For Ta3CrMo2N6 (P3m1), the biaxial strain in the (0001) plane that gives a volume per atom of 10.257 Å³, within 0.010 Å³, is sought here with MACE-MPA-0 in MACE 0.3.16. Calculations can be carried out only at the following settings: -0.5, 0, +0.5 and +1 %.

The first run, at +0.5 %, gives 10.321 Å³. At this stage the value is too high. Given that stretching a crystal usually gives it more volume, 0 % is the setting to try next, and it gives 10.257 Å³. The search is complete, since this value is within the tolerance.